Matching a target minimum optical phonon frequency within a set of crystals of three elements

The question here is which of 11 crystals of three elements has a minimum optical phonon frequency of 44 cm⁻¹, within 4 cm⁻¹, where the minimum optical phonon frequency is calculated with PET-MAD-S 1.6 in UPET one candidate at a time. For each candidate, the bulk modulus is known from earlier work, and the table below summarises it.

| candidate | structure | bulk modulus (GPa) |
|---|---|---|
| Ti2NbAl9 | C2/m | 105.7 |
| Cu4AgSn | F-43m | 113.2 |
| HfNF | half-Heusler | 228.4 |
| Hf3C2N | I4/mmm | 222.7 |
| GaInN2 | P-4m2 | 160.5 |
| OsBiP | Pmn2_1 | 147.1 |
| ZrGa2Cu | P4/nmm | 101.2 |
| CdSiAs2 | I-42d | 63.8 |
| Ga2AsCl | Pmn2_1 | 29.8 |
| AgInTe2 | I-42d | 40.5 |
| PtRhIr2 | P4mm | 258.6 |

Since earlier results for crystals of three elements show that those with a higher bulk modulus mostly have a higher minimum optical phonon frequency, we let the bulk modulus guide which candidate comes next. The first candidate is GaInN2, and its minimum optical phonon frequency comes out as 152 cm⁻¹. That is too high, so a crystal with a lower bulk modulus is next: Ga2AsCl, whose bulk modulus is 29.8 GPa. It gives 46 cm⁻¹. Since the result agrees with the target value, 44 cm⁻¹, within the tolerance, this is the crystal we wanted.